Crystals of space group P-6m2 and their maximum atomic spin moments: finding a match

The question is which of 10 crystals of space group P-6m2 has a maximum atomic spin moment of 1.64 μB, within 0.10 μB. We calculate the maximum atomic spin moment with r2SCAN in the unnamed plane-wave code, one candidate at a time. Just so it's clear, the relaxation of the structures was done earlier, with PBE. We can start from what earlier calculations tell us, namely the density of states near the Fermi level of each candidate:

| candidate | DOS within 0.2 eV of the Fermi level (states/eV per atom) |
|---|---|
| Mn3Fe3Sn2 | 0.82 |
| La2Mn2N3Cl3 | 0.16 |
| Co3Cu5 | 0.72 |
| Cr3Fe3Ge2 | 0.64 |
| Co4PtGe | 0.99 |
| Ru4SiGe | 0.86 |
| TiCo4Ge | 1.20 |
| Y2Mn2N3Cl3 | 0.13 |
| Sc2Fe2N3Cl3 | 0.23 |
| Sc2Mn2N3Cl3 | 0.14 |

So for crystals of space group P-6m2, the earlier results suggest a rule: when the density of states near the Fermi level is higher, the maximum atomic spin moment is mostly smaller. We use that to pick candidates. For the first run we take Y2Mn2N3Cl3 and get 3.97 μB. We're over the target, so the next candidate should have a higher density of states near the Fermi level. TiCo4Ge has 1.20 states/eV per atom, and it comes out at 1.47 μB. A straight line through the last two results puts the target at a density of states near the Fermi level of about 1.13 states/eV per atom. Of the crystals left, Co4PtGe comes nearest with 0.99 states/eV per atom, and it gives 2.04 μB. So where does that leave us? Going by the results so far and the rule we used to steer the search, the crystal we want should have a density of states near the Fermi level somewhere between 0.99 states/eV per atom and 1.20 states/eV per atom. None of the candidates we haven't tried yet falls in that window. The closest we got was TiCo4Ge, at 1.47 μB, so after three runs this is where the search ends without a match.